### Which of the crystals that contain cadmium has the wanted transverse speed of sound

Problem: which of the 15 crystals that contain cadmium has a transverse speed of sound of 1.84 km/s, to within 0.06 km/s? The transverse speed of sound is calculated with SevenNet-l3i5 in SevenNet, one candidate at a time.

We begin with the volume per atom of each candidate, known from earlier calculations.

| candidate | volume per atom (Å³) |
|---|---|
| Zn2Cd2SeS3 (P3m1) | 24.0 |
| InCdAg2 (Pmm2) | 20.2 |
| Cd2TeS (P4/mmm) | 25.0 |
| Cd4Si3GeAs4P4 (P1) | 23.7 |
| CdHg4Te5 (Imm2) | 36.8 |
| ZnAl4CdO8 (F-43m) | 10.3 |
| ZnCd2HgTe4 (P3m1) | 34.9 |
| Mg2Zn3CdO6 (R3) | 13.0 |
| BaNa4SrCd2Sb4 (Pm) | 31.0 |
| ZnCdHg2S4 (Amm2) | 25.0 |
| Cd2HgSe2S (I-4m2) | 29.0 |
| MgCd2Se2S (I-4m2) | 27.7 |
| Zn2Cd2Se3S (Pm) | 25.9 |
| ZnCdHg2Te4 (I-42m) | 34.8 |
| AlInCdO4 (R3m) | 12.7 |

For crystals that contain cadmium, earlier results show the transverse speed of sound is mostly lower where the volume per atom is larger. That points the way.

The first candidate is ZnCdHg2Te4. Its transverse speed of sound comes out at 1.44 km/s. Too low. We therefore take BaNa4SrCd2Sb4, whose volume per atom is smaller (31.0 Å³), and obtain 1.19 km/s. Against expectation, BaNa4SrCd2Sb4 moved away from the target. The volume per atom is therefore not decisive on its own. The search continues. Since the value falls short of the target, we choose a smaller volume per atom: Zn2Cd2SeS3 (24.0 Å³), which gives 1.94 km/s. The result is too high, so a crystal with a larger volume per atom comes next: Cd2TeS, with a volume per atom of 25.0 Å³. It gives 1.99 km/s. For Cd2TeS the value moved the wrong way, so the volume per atom is clearly not the only factor. The search carries on. Since the value exceeds the target, we choose a larger volume per atom: Zn2Cd2Se3S (25.9 Å³), which gives 1.82 km/s. This crystal therefore meets the requirement, which ends the search.